Among 9 crystals that contain phosphorus, we want one whose formation energy is −0.65 eV/atom, within 0.03 eV/atom. The formation energy is calculated for each candidate in turn, with SevenNet-l3i5 in SevenNet. The volume per atom for each candidate is already known from earlier calculations:

| candidate | structure | volume per atom (Å³) |
|---|---|---|
| GaInSbP | Pmm2 | 27.98 |
| GaPO4 | P3_121 | 13.58 |
| Ga4In4As3P5 | Cm | 24.65 |
| AlGa2As2P | Cm | 22.62 |
| AlIn3P2N2 | R3m | 19.15 |
| LuPt4P2 | P4_2/mnm | 16.57 |
| Ta6P5C | P2/m | 15.47 |
| Ti2PBr | P-6m2 | 16.64 |
| YRu2P2 | I4/mmm | 15.82 |

Earlier work on crystals that contain phosphorus gives a useful rule of thumb: larger volume per atom, mostly higher formation energy. That is what steers the next pick. We start with Ga4In4As3P5. Its formation energy is −0.30 eV/atom. Too high. Next is AlGa2As2P, whose volume per atom is smaller at 22.62 Å³, and it gives −0.43 eV/atom. A linear estimate from the last two points lands at about 19.18 Å³ for volume per atom. The closest remaining candidate is AlIn3P2N2 (19.15 Å³), which gives −0.11 eV/atom. AlIn3P2N2 moved us further from the target, contrary to the rule of thumb. So volume per atom alone does not decide it, and we continue. Since the value is too high, we try Ta6P5C, which has a smaller volume per atom of 15.47 Å³. Result: −0.67 eV/atom. This crystal fits the requirement, which wraps up the search after four runs.